The maximum gap near the Fermi level of Ta2O5 (Cmmm) depends on the share of O replaced by N. Runs with PBEsol in VASP are used to find where it comes to 0.85 eV, within 0.03 eV. Runs can only be done at 0, 5, 10 and 20 %. Nothing in between is available.

We start at 5 % and obtain 1.09 eV. This is too high, and a single run does not show which way to go. A second run at 10 % gives 0.87 eV. That is close enough to the target of 0.85 eV, so the search stops here after two runs.